We want the in-plane stress of LaInPt4 (F-43m) to come to 2.08 GPa, within 0.20 GPa, by changing the biaxial strain in the (001) plane. Calculations with PBEsol in VASP show when it does. Keep in mind that runs can be done at -1, -0.5, +0.5 and +1 % and nowhere in between.

Start with −0.5 %: the result is −1.08 GPa. So far the result is too low. We know that more stretching needs more tensile stress, so we move to +1 % and get 1.97 GPa. This meets the target within the tolerance, and the search ends.